Screening films with (010) faces by density of states near the Fermi level

To find a crystal with a density of states near the Fermi level of 0.690 states/eV per atom (within 0.040 states/eV per atom) among 13 films with (010) faces, I ran PBE calculations in Quantum ESPRESSO 7.5, one candidate after another. The candidates' mean nearest-neighbour distances, from calculations done earlier, are set out in this table:

| candidate | crystal structure | film | mean nearest-neighbour distance (Å) |
|---|---|---|---|
| ZrTiNi2(010) | – | 10 Å, Ti at the surface | 2.55 |
| Te(010) | Pm-3m | 13.7 Å | 3.10 |
| TaVP2(010) | Imm2 | 9.9 Å | 2.41 |
| InSb(010) | Pmmn | 15.2 Å | 2.97 |
| WMoSi4(010) | Pmmn | 15.7 Å | 2.58 |
| Ta2RuW2Mo(010) | – | 14 Å, Ru at the surface | 2.68 |
| PdSe2(010) | Pa-3 | 9.4 Å | 2.47 |
| ZrTiCrN3(010) | Imm2 | 8.8 Å | 2.09 |
| Pt4Si2GeSn(010) | – | 12 Å, Sn at the surface | 2.44 |
| TiTaW2(010) | Cmm2 | 4.6 Å | 2.65 |
| ZrHf2MoC4(010) | C2/m | 8.1 Å | 2.15 |
| Zr2HfMoC4(010) | Cm | 4.9 Å | 2.13 |
| YCoC2(010) | Amm2 | 11.3 Å | 1.81 |

Among films with (010) faces, a larger mean nearest-neighbour distance usually goes with a higher density of states near the Fermi level, at least in earlier results. That steered which candidates I picked.

I started with WMoSi4(010), which came out at 0.315 states/eV per atom. Too low, so I moved to a crystal with a larger mean nearest-neighbour distance, namely InSb(010) (2.97 Å), which gave 0.544 states/eV per atom. That is too low, so the next candidate had a larger mean nearest-neighbour distance: Te(010), at 3.10 Å. It gave 0.692 states/eV per atom. So this is the crystal in question, and the search ended after three runs.